For Y2InCu3O6 (C2/m), which pressure gives a band gap of 1.85 eV within 0.01 eV? Calculations with PBEsol in CP2K 2026.2 answer this. Before these calculations, the structures were relaxed with r2SCAN. Runs are possible at 0, 4, 8 and 12 GPa only.

We begin at 0 GPa and get 1.76 eV.

Run one was made at an extreme setting and came out too low. That leaves settings on one side only. 4 GPa is next, with a result of 1.85 eV.

This falls within the tolerance, and the search is done.